Here is how I searched 13 crystals that contain aluminium for a volume per atom of 29.171 Å³, within 0.800 Å³. The runs used SevenNet-l3i5+D3(BJ) in SevenNet, one candidate at a time. The mean atomic mass is already known for every candidate. Here it is:

| candidate | structure | mean atomic mass (u) |
|---|---|---|
| AlGa2N3 | P3m1 | 34.74 |
| Ca4Al6SO12 | I-43m | 23.75 |
| InAlSb2 | P-4m2 | 96.33 |
| NaLiAl2O4 | C2/m | 18.49 |
| AlSb | wurtzite | 74.37 |
| Y3AlN4 | R-3m | 43.72 |
| Zn2AlAgS2O2 | Fmm2 | 45.22 |
| Mg2AlGa3O8 | R-3m | 29.48 |
| Rb2AlAuF6 | Fm-3m | 50.89 |
| Li2AlGaGe2 | R3m | 42.64 |
| AlAgTe2 | I-42d | 97.51 |
| TaAlPb2O6 | P4/mmm | 71.83 |
| ScAlInN3 | Imm2 | 38.13 |

For crystals that contain aluminium, earlier results show a clear trend. A higher mean atomic mass usually means a larger volume per atom. So I picked candidates with that in mind.

1. I started with InAlSb2, which gave 31.879 Å³.
2. The value was too high, so the next candidate needed a lower mean atomic mass. AlSb has 74.37 u. Its result was 29.164 Å³.

This one fits, so I stopped here.